### A crystal with the chosen density among crystals of space group P-3m1 that contain oxygen

Of 10 crystals of space group P-3m1 that contain oxygen, I want the one whose density is 6.989 g/cm³, within 0.200 g/cm³. Calculations with PBE+D3(BJ) in the unnamed plane-wave code are done for one candidate at a time. The candidates and their known mean atomic masses are:

| candidate | mean atomic mass (u) |
|---|---|
| HfIn2CdO4 | 73.1 |
| In2CdGeO4 | 59.8 |
| In2CdSnO4 | 65.6 |
| In2CdSiO4 | 54.3 |
| Bi3Te2O | 149.7 |
| NiO2 | 30.2 |
| Ti3Te2O4 | 51.4 |
| WMoO4 | 57.3 |
| MgH2O2 | 11.7 |
| ZnH2O2 | 19.9 |

Among crystals of space group P-3m1 that contain oxygen, the mean atomic mass and the density have mostly risen together in earlier results: where the mean atomic mass is higher, the density is usually higher. The search uses this as a guide.

The calculation for In2CdGeO4, the first candidate, gives 6.463 g/cm³. Too low, so I pick HfIn2CdO4, whose mean atomic mass is higher at 73.1 u. Its result is 6.861 g/cm³. The search ends with HfIn2CdO4, which gives 6.861 g/cm³, close enough to 6.989 g/cm³, after two runs.